## A search among crystals that contain barium for a given band gap

Calculations with HSE06@PBE in GPAW, one candidate at a time, are to find which of 10 crystals that contain barium has a band gap of 4.55 eV within 0.20 eV. The calculations start from structures relaxed earlier with PBEsol. The candidates and their known mean atomic mass are these:

| candidate | mean atomic mass (u) |
|---|---|
| BaTlSiH (P3m1) | 92.70 |
| BaGeP2O8 (C2/m) | 33.33 |
| BaZr2SnO6 (P4/mmm) | 53.45 |
| BaPO3 (P2_1/c) | 43.26 |
| BaZrHfPbO6 (I-4) | 71.02 |
| BaLaPbPO6 (F-43m) | 61.04 |
| BaSr2O3 (P-3m1) | 60.09 |
| BaGeO3 (Amm2) | 51.59 |
| Ba2LaPO6 (Fm-3m) | 54.05 |
| Ba2WTeO8 (I-4) | 59.51 |

Earlier results for crystals that contain barium show that those with a higher mean atomic mass mostly have a smaller band gap. The choice of candidate follows this rule.

The search starts with Ba2LaPO6, which gives 5.95 eV.

Since the result is too high, BaLaPbPO6 is taken next, with its higher mean atomic mass of 61.04 u. It gives 4.48 eV.

The crystal sought is thus found, its value meeting the target of 4.55 eV within the tolerance.